Among 10 crystals that contain zinc, we look for one with an effective hole mass of 0.41 mₑ within 0.03 mₑ. r2SCAN+D3(BJ) calculations in VASP handle one candidate after the other. From earlier calculations, the band gap of every candidate is known:

| candidate | structure | band gap (eV) |
|---|---|---|
| ZnSnN2 | P2_1/c | 0.5 |
| ZnSn3O4 | I4mm | 1.5 |
| ZnSi2H6 | P2_1/c | 2.8 |
| ZnSn2O3 | Cmm2 | 0.8 |
| ZnCd5Se3S3 | P3m1 | 1.2 |
| ZnHgSe2 | P-4m2 | 0.4 |
| ZnSiN2 | P3m1 | 1.2 |
| ZnCdSn2O4 | P4mm | 1.1 |
| MgZnO2 | P-6m2 | 1.8 |
| ZnS | zinc blende | 2.8 |

The search draws on a trend from earlier results: crystals that contain zinc with a larger band gap mostly have a larger effective hole mass. The search begins with ZnCdSn2O4, which gives 0.59 mₑ. Too high, so we choose ZnSn2O3, whose band gap is smaller at 0.8 eV. Its result is 0.39 mₑ. That matches the target of 0.41 mₑ within the tolerance, and the search ends after two runs.